Among 11 crystals that contain manganese, which one reaches an elastic constant C12 of 236.28 GPa, within 7.00 GPa? Calculations with r2SCAN in the unnamed code go through them one at a time.

From previous calculations, the formation energy of every candidate is known. The table lists them.

```
candidate         formation energy (eV/atom)
MnCoIrGe (F-43m)                       -0.36
CaLa2MnO6 (R-3)                        -3.18
La2MnNiO6 (R-3)                        -2.84
La2MnZnO6 (R-3)                        -2.90
TiMnIrGe (F-43m)                       -0.52
CaMnF6 (Fm-3m)                         -3.29
MnCoRhGe (F-43m)                       -0.43
TiMnF6 (R-3)                           -3.42
SrMnSeO6 (P312)                        -1.83
MnInAsSe (R3m)                         -0.61
V7Mn (I4/mmm)                          -0.04
```

For crystals that contain manganese, earlier data suggest the formation energy and the elastic constant C12 mostly rise together: a higher formation energy usually means a higher elastic constant C12. This steers the search. We start with TiMnF6. Its elastic constant C12 comes out at -17.25 GPa. Since the value falls short, we turn to V7Mn, with a higher formation energy of -0.04 eV/atom. The result is 232.59 GPa. That matches 236.28 GPa closely enough, so this crystal is the one.